Which of the crystals that contain antimony has the wanted band gap

Using LDA in ABINIT 10.8.3, we calculate the band gap of 13 crystals that contain antimony one at a time until one reaches 2.723 eV, within 0.100 eV. All structures had been relaxed with PBEsol before the properties were calculated with a different method.

What we know beforehand is the mean atomic mass of every candidate, listed here:

```
candidate          mean atomic mass (u)
GaAlSb2 (P-4m2)                    85.1
AlGaSbP (Pmm2)                     62.4
NaSbO3 (R-3)                       38.5
KSbO3 (R-3)                        41.8
TaSbO5 (I4mm)                      54.7
Ga2BSbAs2 (I-4m2)                  70.3
SnSb (rock salt)                  120.2
Ga3SbP2 (P3m1)                     65.5
Ba2BiSbO6 (R-3)                    70.1
Sr2AlSbO6 (Fm-3m)                  42.0
Al2GaSb2As (P3m1)                  73.7
GaAlSb2 (I-42d)                    85.1
Ba2AlSbO6 (Fm-3m)                  51.9
```

Earlier results for crystals that contain antimony show that those with a higher mean atomic mass mostly have a smaller band gap, and we use this to guide the choice of the next candidate.

1. The search starts with Al2GaSb2As, for which the result is 0.000 eV.
2. The result is too low, so we pick NaSbO3, which has a lower mean atomic mass of 38.5 u. Its calculation gives 2.709 eV.

The search is thus finished after two runs, since this crystal is the one we set out to find.